To identify which of 10 crystals that contain germanium had a formation energy of −0.74 eV/atom within 0.04 eV/atom, the candidates were calculated individually with PBE in CP2K.

The following table records the volume per atom of the candidates, taken from calculations made earlier.

\begin{tabular}{lrr}
\hline
candidate & structure & volume per atom (Å³) \\
\hline
Lu2Ru2SiGe & Pmn2\_1 & 17.79 \\
SiGeS3O & P1 & 22.16 \\
SiGe4Pb3 & P-43m & 30.09 \\
MoSiGe & Cm & 14.58 \\
PdIrSiGe & Pm & 15.62 \\
Ge3Pb & P-6m2 & 28.61 \\
SiGePb2O8 & Cmm2 & 11.80 \\
GeSn & P2/c & 24.51 \\
ZrCo5PtGe6 & Cmm2 & 14.06 \\
Pt2Ge3 & P-3m1 & 18.59 \\
\hline
\end{tabular}

Earlier work on crystals that contain germanium had shown a general tendency for a larger volume per atom to accompany a higher formation energy, and the search followed this tendency. The search began with SiGePb2O8, which gave a formation energy of −1.28 eV/atom. To raise the result, a candidate with a larger volume per atom was selected, namely Lu2Ru2SiGe (17.79 Å³). It gave −0.75 eV/atom. This result identified the crystal that had been sought, after two runs.